This section follows a search for the biaxial strain in the (001) plane at which the mean nearest-neighbour distance of FeMoSi2 (P2_1) equals 2.3382 Å within 0.0004 Å, using MACE-MPA-0 in MACE 0.3.16. The calculations can only be run at the following settings: -1, 0, +1 and +2 %.

A first calculation at 0 % yields 2.3408 Å. Our current result is too high. We know from physics that stretching a crystal usually moves its atoms apart. This points to -1 % as the next setting, and the calculation gives 2.3380 Å. Since this lies within the tolerance, no further runs are needed. In total the search took two runs.